The aim was to identify, among 9 point defects in crystals that contain tantalum, a crystal whose change in volume per atom equals 0.5 % to within 0.1 %. Calculations at the rev-vdW-DF2 level were run with VASP for one candidate at a time. The table below gives the distance to the site's neighbours of each candidate, as obtained in earlier calculations.

| candidate | crystal structure | defect | mean distance to neighbours (Å) |
|---|---|---|---|
| TaSnSeS3 | Pm | Sb-doped, cell of 24 atoms | 2.70 |
| TaMoSe2S2 | P-6m2 | Cl-doped, cell of 24 atoms | 2.58 |
| TaMoTeSe3 | P3m1 | 16.7% Sb | 2.97 |
| TaMoO4 | P-6m2 | Ga-doped, cell of 24 atoms | 2.08 |
| TaTeSe | P-6m2 | Bi-doped, cell of 24 atoms | 3.07 |
| TaMoSe3S | P3m1 | As-doped, cell of 24 atoms | 2.56 |
| TaWTe3Se | P3m1 | In-doped, cell of 24 atoms | 2.86 |
| ZrTaTe4 | P-3m1 | 25% Br | 2.80 |
| TaMoSeS3 | P3m1 | 8.33% As | 2.62 |

Among point defects in crystals that contain tantalum, a larger distance to the site's neighbours has mostly been found together with a larger change in volume per atom in earlier results. The choice of the next candidate is guided by this.

For Ga-doped TaMoO4, calculated first, the result was 0.2 %. A result below the target was obtained, so As-doped TaMoSe3S was selected, having a larger distance to the site's neighbours of 2.56 Å. The calculation gave 0.1 %. Contrary to the rule of thumb, the result for As-doped TaMoSe3S departed from the target. The distance to the site's neighbours alone is thus insufficient as a guide, and the search was continued. Since the last result was too low, a candidate with a larger distance to the site's neighbours was taken. For TaMoSeS3 with 8.33% As (2.62 Å), 0.5 % was obtained. The target of 0.5 % is thus met within the tolerance, and the search is concluded after three runs.